Finding the strain along [100] under uniaxial stress that gives AlGaO3 (Cm) a target band gap

This workflow looks for the strain along [100] under uniaxial stress that brings the band gap of AlGaO3 (Cm) to 5.456 eV, with a tolerance of 0.006 eV. The calculations use PBE0@PBE in GPAW. Before these calculations, the structures had been relaxed with a different method, PBE. Runs are available only at the following settings: 0, +1.5, +3 and +4.5 %.

The first run, at 0 %, gives 5.495 eV. With the first run at the edge of the available settings already too high, the search can only continue in one direction. It proceeds to +1.5 %, where the result is 5.459 eV. The target of 5.456 eV is reached at +1.5 %, where the result is 5.459 eV.